The aim is to find, among 11 films that contain nitrogen, a crystal whose ionisation energy is 6.38 eV to within 0.08 eV. The ionisation energy was computed with optB88-vdW in CP2K 2026.2, one candidate at a time. We did not relax the structures again. They had already been relaxed with PBE. The following table lists the band gap of each candidate, taken from earlier calculations.

```
candidate         crystal structure    film  band gap (eV)
AlGaIn2N4(11-20)               P3m1   8.4 Å           0.73
AlGaB2N4(11-20)                P3m1   5.8 Å           2.01
Sc4AlInN6(010)                 Pmmn  14.2 Å           0.53
B2PN(11-20)                     R3m   7.3 Å           0.41
Sc5InN6(010)                   C2/m  14.5 Å           0.56
Si3N4(0001)                  P6_3/m   5.9 Å           2.24
ScN(001)                  rock salt   9.0 Å           0.15
ZnGeN2(100)                  Pna2_1   5.5 Å           1.46
HfAlN2F(11-20)                P-6m2  11.6 Å           0.52
Sc3InN4(11-20)                 R-3m   8.1 Å           0.54
Ga2PN(11-20)                   P3m1   7.1 Å           0.97
```

The choice is guided by earlier results for films that contain nitrogen: those with a larger band gap mostly also have a higher ionisation energy.

For the first candidate, Ga2PN(11-20), the calculation yields an ionisation energy of 5.60 eV.

The result falls short of the target, which points to a crystal with a larger band gap. For AlGaB2N4(11-20), with 2.01 eV, the value is 5.38 eV.

For AlGaB2N4(11-20), the value moved away from the target instead of toward it. Clearly the band gap is not the only factor, but the search goes on. Since the result is too low, we moved to a larger band gap and calculated Si3N4(0001) (2.24 eV), obtaining 6.39 eV.

That matches the target of 6.38 eV, so this is the crystal sought, found after three runs.